**Matching a target minimum direct gap within a set of crystals of space group P-4m2 that contain chlorine**

Which of 8 crystals of space group P-4m2 that contain chlorine has a minimum direct gap of 4.10 eV, to within 0.10 eV? To answer this, candidates are calculated one after another with PBE in VASP.

Values of the volume per atom from earlier calculations are listed below for all candidates.

```json
[
  {"candidate": "Cs2Ge2Br3Cl3", "volume per atom (Å³)": 33.18},
  {"candidate": "Cs2Sr2Br3Cl3", "volume per atom (Å³)": 40.71},
  {"candidate": "Cs3RbPt2Cl12", "volume per atom (Å³)": 32.03},
  {"candidate": "Rb2Cd2I3Cl3", "volume per atom (Å³)": 36.67},
  {"candidate": "Cs2Cd2I3Cl3", "volume per atom (Å³)": 37.48},
  {"candidate": "Cs2Pb2Br3Cl3", "volume per atom (Å³)": 40.68},
  {"candidate": "Na2Pb2I3Cl3", "volume per atom (Å³)": 42.71},
  {"candidate": "Cs2Ba2Br3Cl3", "volume per atom (Å³)": 46.76}
]
```

The choice of candidates is guided by earlier results for crystals of space group P-4m2 that contain chlorine, in which a larger volume per atom mostly accompanies a larger minimum direct gap. Starting with Cs2Cd2I3Cl3, one obtains a minimum direct gap of 0.75 eV. As the result falls short of the target, the next candidate should have a larger volume per atom. Cs2Ba2Br3Cl3, at 46.76 Å³, is chosen and yields 4.13 eV. This crystal therefore meets the target of 4.10 eV, and the search concludes after two runs.